Search over strain along [010] under uniaxial stress for a target mean nearest-neighbour distance in Na2TeH2O (Pm)

This section follows a search for the strain along [010] under uniaxial stress that brings the mean nearest-neighbour distance of Na2TeH2O (Pm) to 1.6784 Å, with a tolerance of 0.0006 Å, based on MACE-MPA-0 runs in MACE 0.3.16. Runs are available at -3, -2, -1 and 0 % and at no other settings, which means the setting in question can only be one of these.

The initial run is made at -1 % and gives 1.6795 Å. It is known that stretching a crystal usually moves its atoms apart. With the current value too high, this pointed the search toward -3 %, and the run there gave 1.6739 Å. Since the results at -3 % and -1 % bracket the target, -2 %, which lies between them, is tried next. It gives 1.6766 Å. The search ended without a setting inside the tolerance. Between the neighbouring settings -2 % and -1 %, the results bracket 1.6784 Å, yet both miss it by too much. The closest is -1 % with 1.6795 Å, while linear interpolation places the target near -1.4 %.